At what strain along [0001] under uniaxial stress does the band gap of SnC (P6_3mc) reach 0.79 eV, within 0.01 eV? We answer this with PBEsol calculations in VASP 6.6.1. Runs are limited to 0, +0.5, +1 and +1.5 %, and no intermediate settings are available.

The first run, at 0 %, gives 0.87 eV. At the extreme setting used first, the value was too high. Settings on one side are therefore the only ones left, and +1 % was tried next. It gave 0.79 eV. With this, the target of 0.79 eV is met within the tolerance, and the search stops here.